## Screening of crystals that contain gallium for a target band gap

Question: which of 13 crystals that contain gallium has a band gap of 1.34 eV, within 0.10 eV? The band gap is calculated with WC in FLEUR, one candidate at a time. Lattice parameters and atomic positions come from an earlier relaxation with PBEsol. For all candidates the mean atomic mass is available in advance, as listed below.

<table>
<tr><th>candidate</th><th>mean atomic mass (u)</th></tr>
<tr><td>ScAlGaInO6 (R3)</td><td>35</td></tr>
<tr><td>Ga2Ru (P4/mmm)</td><td>80</td></tr>
<tr><td>NbGa2 (P6/mmm)</td><td>77</td></tr>
<tr><td>Ga2Cd4AgIr (R3m)</td><td>111</td></tr>
<tr><td>GaFe3P (Pm-3m)</td><td>54</td></tr>
<tr><td>AlGa2N3 (Immm)</td><td>35</td></tr>
<tr><td>Sc3Ga2N5 (I4/mmm)</td><td>34</td></tr>
<tr><td>GaAl3N4 (Pm)</td><td>26</td></tr>
<tr><td>GaTe (rock salt)</td><td>99</td></tr>
<tr><td>Al2GaN3 (Immm)</td><td>28</td></tr>
<tr><td>Y2ScGaN4 (C2/m)</td><td>44</td></tr>
<tr><td>AlGaCu2O4 (P-3m1)</td><td>36</td></tr>
<tr><td>Ga2AsN (P-4m2)</td><td>57</td></tr>
</table>

The selection uses a trend seen in earlier results for crystals that contain gallium: a higher mean atomic mass mostly comes with a smaller band gap. The search begins with Ga2AsN, for which the calculated band gap is 0.00 eV. Too low. Moving to a lower mean atomic mass, Al2GaN3 (28 u) is calculated next and gives 2.64 eV. From the last two results, a linear estimate places the target at a mean atomic mass of about 42 u. The candidate nearest to this is Y2ScGaN4, with a mean atomic mass of 44 u. It gives 0.56 eV. The straight line through the two latest results reaches the target near a mean atomic mass of 38 u. The nearest candidate left is AlGaCu2O4, at 36 u, which gives 1.35 eV. This crystal satisfies the tolerance for the target value 1.34 eV, which ends the search after four runs.